The question is which of these 13 crystals of the CsCl type has an elastic constant C11 of 170.9 GPa, within 20.0 GPa. The elastic constant C11 is calculated with PET-OMat-S in UPET, one candidate at a time.

Earlier calculations give the volume per atom for every candidate, listed below.

\begin{tabular}{lr}
\hline
candidate & volume per atom (Å³) \\
\hline
SrHg & 32.3 \\
RuSi & 12.7 \\
ErZn & 22.1 \\
CaAg & 25.8 \\
WMo & 16.0 \\
InRh & 17.0 \\
LaCd & 30.5 \\
MnFe & 11.1 \\
AlNi & 12.0 \\
BaHg & 37.7 \\
CaHg & 27.5 \\
ZnNi & 12.0 \\
ZrNi & 16.5 \\
\hline
\end{tabular}

Earlier results for crystals of the CsCl type show that those with a larger volume per atom mostly have a lower elastic constant C11. That guides the choice of the next candidate. First up is WMo. Its elastic constant C11 comes out at 474.5 GPa. That is too high, so the next pick has a larger volume per atom: SrHg, with 32.3 Å³. It gives 54.1 GPa. Linearly, the last two results point to a volume per atom near 27.8 Å³. The next candidate is CaHg, whose volume per atom of 27.5 Å³ is nearest, and it gives 51.7 GPa. Against the rule of thumb, CaHg took the value further from the target. Clearly the volume per atom does not decide everything, and the search continues. To bring the value up, the next candidate has a smaller volume per atom: ErZn (22.1 Å³). The result is 91.3 GPa. Too low. The next candidate is InRh, whose volume per atom is smaller at 17.0 Å³, and it gives 157.1 GPa. The value is acceptably close to 170.9 GPa, which makes this crystal the answer.